**Biaxial strain in the (001) plane required for a chosen density in GeSnC14 (P-4m2)**

We looked for the biaxial strain in the (001) plane that brings the density of GeSnC14 (P-4m2) to 4.92 g/cm³ (tolerance 0.01 g/cm³), calculating with RPBE+D3 in VASP. Calculations can only be run at the following settings: -1, -0.5, 0, +0.5 and +1 %.

The first run, at +1 %, gives 4.77 g/cm³. The current value is too low. As stretching a crystal usually lowers its density, +0.5 % is the sensible next step, and it gives 4.81 g/cm³.

Linearly, the target should lie near -0.88 %. The closest setting available is -1 %, and it gives 4.92 g/cm³. This is close enough to 4.92 g/cm³, and the search ends after three runs.